A defect formation energy of 10.29 eV, with a tolerance of 0.08 eV, is to be found among 9 silicon vacancies in crystals that contain nitrogen. Each candidate is calculated separately with PBEsol in GPAW.

For each candidate, outward shift of the neighbours is already known from earlier calculations and is listed here:

| candidate | crystal structure | defect | mean outward shift of neighbours (Å) |
|---|---|---|---|
| Si3GeSn2N8 | Pm | Si vacancy (site 3 of 3), cell of 27 atoms | 0.43 |
| Ge2SiN4 | Imma | Si vacancy, cell of 27 atoms | 0.41 |
| SiGeN2O | Cm | Si vacancy, cell of 29 atoms | 0.09 |
| Si3Ge3N8 | R3 | Si vacancy, cell of 27 atoms | 0.14 |
| Si5GeN8 | R-3m | Si vacancy (4-fold site), cell of 27 atoms | 0.19 |
| Si2GeN4 | Cc | Si vacancy (site 1 of 2), cell of 27 atoms | 0.08 |
| MgSiN2 | I-42d | Si vacancy, cell of 31 atoms | 0.33 |
| Si3N4 | P31c | Si vacancy (site 1 of 2), cell of 27 atoms | 0.47 |
| ZrSi2Ge3N8 | R-3m | Si vacancy, cell of 27 atoms | 0.22 |

For silicon vacancies in crystals that contain nitrogen, earlier results show that a larger outward shift of the neighbours mostly goes with a lower defect formation energy. This was used to guide the choice.

The Si vacancy in Si2GeN4 was calculated first and gives 10.66 eV.

This is too high, so a crystal with a larger outward shift of the neighbours is taken next: the Si vacancy in Si3Ge3N8, with an outward shift of the neighbours of 0.14 Å. It gives 10.27 eV.

This crystal is thus the one that was sought, found after two runs.